The question was at which strain along [001] under uniaxial stress the density of Sr3HfTi2O9 (P4/mmm) would be 5.853 g/cm³, with a tolerance of 0.008 g/cm³. It was answered by runs with SevenNet-0 in SevenNet. Only the settings -2.4, -1.2, 0, +1.2 and +2.4 % were open to calculation.

Starting at 0 %, the calculation returned 5.819 g/cm³. The result up to this point was too low. Because stretching a crystal usually lowers its density, the setting was changed to -1.2 %. This gave 5.857 g/cm³. This was within the tolerance, and the search ended. By interpolation between the runs, a result of exactly 5.853 g/cm³ would correspond to about -1.07 %.